Which of 8 crystals that contain bismuth has a band gap of 0.98 eV, within 0.05 eV? The band gap is calculated for one candidate at a time with PBEsol in SIESTA 5.4.2. A separate relaxation with r2SCAN supplied the crystal structures.

The following table gives the known mean atomic mass of each candidate.

```
candidate              mean atomic mass (u)
AgSnBi (R-3m)                        145.19
KSn2BiO6 (P4/mmm)                     58.15
Na2NbBiO6 (Fm-3m)                     44.39
InPbBiTe4 (I-4m2)                    148.77
TaNbBi2O10 (Pm)                       60.84
CdSnBiSb (I2_12_12_1)                140.47
BaPd2BiAs (P4mm)                     126.81
LaAl2BiO6 (I-42m)                     49.78
```

Among crystals that contain bismuth, a higher mean atomic mass has in earlier results mostly gone together with a smaller band gap. The search draws on this tendency.

We begin with BaPd2BiAs, which gives 0.00 eV. The next candidate, KSn2BiO6, has a lower mean atomic mass of 58.15 u, since the last result was too low. It gives 1.35 eV. The value lies above the target. A higher mean atomic mass is called for, and TaNbBi2O10, at 60.84 u, gives 0.00 eV. After three runs, the search has not found the wanted crystal. The results and the guiding rule place its mean atomic mass between 58.15 u and 60.84 u, with 0.98 eV as the aim. No untried candidate falls in this interval. The nearest value came from KSn2BiO6, with 1.35 eV.